Finding the strain along [0001] under uniaxial stress that gives ZrMoC2 (R-3m) a chosen volume per atom

We want the strain along [0001] under uniaxial stress at which ZrMoC2 (R-3m) has a volume per atom of 11.43 Å³, with a tolerance of 0.01 Å³. Each run is a PBE calculation in GPAW. For this question, the set of allowed settings is fixed: -3.6, -2.4, -1.2 and 0 %.

Starting at 0 %, the calculation gives 11.50 Å³. The next run uses -2.4 % and gives 11.36 Å³. This choice follows from two facts: the value so far is too high, and stretching a crystal usually gives it more volume. A straight line through the last two runs reaches the target at about -1.2 %. The nearest available setting is -1.2 %, and it gives 11.43 Å³. This lies within the tolerance around the target, and the search is complete after three runs.